The aim is to find, among 11 antimony-doped crystals, one whose change in volume per atom is 3.929 % within 0.100 %. Candidates are done one at a time, with HSE06 in the unnamed plane-wave code.

The candidates and their distances to the site's neighbours from earlier calculations are listed in the table.

```
candidate  crystal structure                      defect  mean distance to neighbours (Å)
Al4SeC2S                 I-4  Sb-doped, cell of 64 atoms                           2.5843
AgInTe2                I-42d  Sb-doped, cell of 32 atoms                           2.8125
Ga2S3                     Cc  Sb-doped, cell of 40 atoms                           2.6025
Co3Si               P6_3/mmc  Sb-doped, cell of 24 atoms                           2.5089
ZnSiN2                Pna2_1  Sb-doped, cell of 32 atoms                           2.0422
TiTa2Si2              P4/mbm  Sb-doped, cell of 30 atoms                           2.7114
GeSn2Te4                 P-1  Sb-doped, cell of 35 atoms                           3.0599
Zn2PN3                Cmc2_1  Sb-doped, cell of 36 atoms                           2.3064
Cu3AsS4               Pmn2_1  Sb-doped, cell of 32 atoms                           2.5310
Ba2Nb5O9              P4/mmm  Sb-doped, cell of 32 atoms                           2.2940
ZrO2                  Pca2_1  Sb-doped, cell of 48 atoms                           2.2111
```

For antimony-doped crystals, earlier results link distance to the site's neighbours and change in volume per atom. A larger distance to the site's neighbours usually comes with a smaller change in volume per atom. The next candidate is chosen on this basis.

The first candidate is Sb-doped AgInTe2. Its change in volume per atom comes out at −0.045 %. The result lies below the target. Next is Sb-doped ZrO2, with a smaller distance to the site's neighbours of 2.2111 Å. It gives 0.659 %. This is below the target. A candidate with a smaller distance to the site's neighbours is needed, and Sb-doped ZnSiN2 (2.0422 Å) is chosen. It gives 3.982 %. This crystal meets the target of 3.929 %. The search stops here.